The objective is a band gap of 1.368 eV for SiGe (R-3m), to within 0.040 eV, by adjusting the thickness of a hydrogen-capped film with (10-10) faces. Each run is a PBEsol calculation in the unnamed plane-wave code. Only the following settings can be evaluated: 3.4, 4.6, 5.7 and 6.9 Å.

The starting point is 3.4 Å. The result there is 2.243 eV. The first run used the setting at one end of the available range, and its result was too high. Only settings on one side therefore remain, and the next run uses 4.6 Å. It gives 1.940 eV.

As the last step was in the right direction but too small, the setting is advanced to 5.7 Å. The result is 1.544 eV. The previous step moved toward the target without reaching it. A run further on, at 6.9 Å, yields 1.368 eV. This is within the tolerance of the target, and the search ends.

The following table records all runs described above, in chronological order.

```
thickness (Å)  band gap (eV)
3.4                    2.243
4.6                    1.940
5.7                    1.544
6.9                    1.368
```